Screening crystals of three elements for a chosen band gap

Which of 10 crystals of three elements has a band gap of 6.789 eV, within 0.100 eV? The band gap is computed one candidate at a time with HSE06@PBE in GPAW 26.7.0. The structures were relaxed with r2SCAN beforehand.

Each candidate's mean atomic mass is known in advance:

```
candidate         mean atomic mass (u)
TaNb3O10 (Pm)                     44.3
RbNaO2 (Pmmn)                     35.1
In6WO12 (R-3)                     56.0
Zr2Si3O10 (Imm2)                  28.4
Cd5Te4Se (Imm2)                  115.1
GaAlP2 (P-4m2)                    39.7
TaNO (P2_1/c)                     70.3
CsInS2 (I4/mcm)                   78.0
CsLiS (P6_3/mmc)                  57.3
BaCd2P2 (P-3m1)                   84.8
```

For crystals of three elements, previous calculations show mean atomic mass and band gap mostly moving in opposite directions: a higher mean atomic mass, a smaller band gap. The choice follows from that.

1. I started with GaAlP2. Its band gap comes out as 2.268 eV.
2. Fell short. Next, Zr2Si3O10, whose mean atomic mass is lower at 28.4 u, gives 6.815 eV.

So this one matches 6.789 eV, and the search ends here.